The target is a minimum direct gap of 1.41 eV for SnO2 (rutile), within 0.03 eV. The setting to vary is thickness of a film with (100) faces. Each run uses LDA in CP2K 2026.2. The crystal structures were relaxed beforehand with PBEsol. The settings at which a calculation may be performed are restricted to 4.8, 7.2, 9.5 and 11.9 Å.

The first run is at 4.8 Å. It gives 1.83 eV. An end setting was tried first, and the value was too high. The remaining settings all lie on one side of it. Next comes 7.2 Å, which gives 1.58 eV. Progress, but not enough. The next run goes further, to 9.5 Å. The result is 1.41 eV. The value is close enough to the target. No further runs are needed.